# Locating the biaxial strain in the (11-20) plane at which AlGa2P3 (P3m1) attains a given minimum direct gap

Using PBE in VASP, we determined the biaxial strain in the (11-20) plane required for the minimum direct gap of AlGa2P3 (P3m1) to equal 1.775 eV within 0.003 eV. Runs are available at -1, -0.5, 0, +0.5 and +1 % and at no other settings.

The first run was performed at 0 % and gave 1.760 eV. With the value too low and only one run available, the direction was uncertain, so a second calculation was carried out at -1 %. It gave 1.784 eV. A linear estimate based on the last two runs places the target near -0.62 %. We therefore calculated at -0.5 %, the closest available setting, and obtained 1.777 eV. With this value inside the tolerance, the search was concluded.